**Biaxial strain in the (001) plane as a control on the band gap of HfSi2GeO8 (Imm2)**

My aim in this section is to find the biaxial strain in the (001) plane at which HfSi2GeO8 (Imm2) attains a band gap of 4.577 eV, to within 0.010 eV. The calculations were done with HSE06@PBE, using GPAW 26.7.0. Before these calculations, I relaxed the structures with a different method, PBEsol. Calculations are available only at the following settings: -2, -1, 0, +1 and +2 %.

The first run, at −2 %, gives 4.693 eV. I began at one end of the range of settings, and the result there was too high. All remaining candidates lie on the opposite side, so the second run uses 0 %. It gives 4.572 eV.

That is close enough to 4.577 eV, and the search is complete. If I interpolate between the runs, the value 4.577 eV itself corresponds to about −0.08 %.